This search runs through 13 crystals of three elements one at a time, calculating the band gap with PBE+rVV10L in VASP 6.6.1, until one gives 0.403 eV within 0.050 eV. The crystal structures were relaxed beforehand with rVV10. Candidates, with their mean atomic mass as already known:

```
candidate	mean atomic mass (u)
PtSn3Se8 (P-3m1)	98.6
PtSn3Te8 (P-3m1)	131.0
Mn2SeS (P4mm)	55.2
Hf3MoS8 (P-3m1)	74.0
PtSn3S8 (P-3m1)	67.3
ReSbBr (P-6m2)	129.3
Hf3TiS8 (P-3m1)	70.0
ReBrN (P-6m2)	93.4
GeSnTe2 (Pmc2_1)	111.6
CdSnO2 (P4mm)	65.8
SnPbO2 (Cmc2_1)	89.5
CdSn3O4 (P4mm)	66.6
ZnSn3O4 (P4mm)	60.7
```

Among crystals of three elements, a higher mean atomic mass has mostly gone with a smaller band gap in earlier results. The search uses this as a guide.

The first candidate is ZnSn3O4. Its band gap comes out as 1.222 eV. The result exceeds the target. Next comes GeSnTe2, whose mean atomic mass is higher at 111.6 u. Result: 0.262 eV. A straight line through the last two results puts the target at a mean atomic mass of about 104.1 u. Of the remaining candidates, PtSn3Se8 comes nearest (98.6 u) and gives 0.000 eV. Contrary to the rule of thumb, PtSn3Se8 lies further from the target. Factors other than the mean atomic mass play a part. The search goes on. Since the value is below the target, the search moves to a lower mean atomic mass. Hf3MoS8, at 74.0 u, yields 0.000 eV. Too low. A crystal with a lower mean atomic mass is chosen, CdSnO2 (65.8 u), and gives 0.713 eV. By a linear estimate, the target corresponds to a mean atomic mass of about 69.4 u. Among the remaining crystals, Hf3TiS8 at 70.0 u is closest. It gives 0.405 eV. The crystal meets the criterion, so no further candidate is needed. Total: six runs.